# How to screen crystals that contain zinc for a target effective hole mass

This search goes through 11 crystals that contain zinc to find one with an effective hole mass of 0.629 mₑ, within 0.070 mₑ. The effective hole mass is calculated with r2SCAN+D3(BJ) in GPAW, one candidate at a time. Before these calculations, the crystal structures had been relaxed with PBEsol. Before we start, let's look at the minimum direct gap of each candidate, as found in earlier calculations.

| candidate | structure | minimum direct gap (eV) |
|---|---|---|
| ZnCdSeS | P3m1 | 1.16 |
| MgZnO2 | P-6m2 | 2.56 |
| Li2ZnSnS4 | I-42m | 2.29 |
| ZnHgS2 | P3m1 | 0.93 |
| ZnGeP2 | I-42d | 1.61 |
| ZnCd3S4 | P-4m2 | 1.73 |
| ZnGeO3 | R3c | 2.23 |
| MgZnCd2O4 | P3m1 | 0.48 |
| LiZnAlF6 | P312 | 7.16 |
| ZnHgSe2 | P3m1 | 0.36 |
| Zn2SiGeN4 | Pc | 3.28 |

For crystals that contain zinc, earlier results show a common pattern: when the minimum direct gap is larger, the effective hole mass is mostly larger as well. Let's use that to pick candidates.

1. We begin with ZnCd3S4. Its calculated effective hole mass is 0.364 mₑ.
2. That falls short, so the next candidate is Li2ZnSnS4, with a larger minimum direct gap of 2.29 eV. Its result is 0.626 mₑ.

This crystal matches the target, which ends the search after two runs.